This section looks for the biaxial strain in the (001) plane at which the strain normal to the plane of Ge2SiN4 (P2_1/m) comes to -1.2 % (to within 0.1 %). The calculations use SevenNet-l3i5 in SevenNet 0.13.0. A run may be requested at -1.5, -0.75, +0.75 and +1.5 %, but not at any other setting.

We begin at +0.75 %, which gives -0.6 %. The current value is too high. It is known that a crystal that is stretched in a plane usually gets thinner across it, so the appropriate next step is +1.5 %, for which the value is -1.2 %. The value lies inside the tolerance, so the search finishes with two runs.